Target mean nearest-neighbour distance of PtIrO4 (P-3m1) and the biaxial strain in the (0001) plane that yields it

This section determines the biaxial strain in the (0001) plane that gives PtIrO4 (P-3m1) a mean nearest-neighbour distance of 2.0325 Å, within 0.0010 Å, from PBE+D3(BJ) calculations in VASP 6.6.1. The available settings are limited to -1.6, -0.8, 0, +0.8 and +1.6 %.

We start at +1.6 % and obtain 2.0469 Å. We know that stretching a crystal usually moves its atoms apart. As the present value is too high, the search continues with 0 % and obtains 2.0352 Å. Since the previous step falls short, we proceed in the same direction to −1.6 %, which yields 2.0248 Å. The target lies between the results at −1.6 % and 0 %, so we next run −0.8 %, which lies between them. It gives 2.0300 Å. The target of 2.0325 Å falls between the results of the adjacent settings −0.8 % and 0 %. Both miss the tolerance, so the search finds no suitable setting. The best of the two is −0.8 %, which gives 2.0300 Å, and a straight line between the results meets the target at about −0.42 %.